# A search over biaxial strain in the (0001) plane for a target volume per atom of GaN (wurtzite)

We determine the biaxial strain in the (0001) plane for which the volume per atom of GaN (wurtzite) equals 11.603 Å³ within 0.020 Å³, and we do so by running Tersoff calculations in LAMMPS. The calculations are possible at -1.5, -0.75, 0, +0.75 and +1.5 % and at no other setting.

We begin with a run at 0 %, which gives 11.379 Å³.

The current value is too low, and stretching a crystal usually gives it more volume. The next setting is therefore +1.5 %. It returns 11.613 Å³. This meets the target of 11.603 Å³ within the tolerance, and the search finishes after two runs.